This section seeks the thickness of a film with (001) faces that brings the electron affinity of BaSe (rock salt) to 2.240 eV, within 0.020 eV. The calculations are done with PBEsol in VASP. Only the settings 6.6, 9.8, 13.1 and 16.4 Å were available for the runs.

Starting at 9.8 Å, the calculation gives 2.452 eV. Since the value is too high and one run alone cannot show the direction, a second run follows at 13.1 Å, giving 2.499 eV. Since the last step moved away from the target, the search turns to 6.6 Å on the other side, giving 2.230 eV. This is within the tolerance, so the search ends here.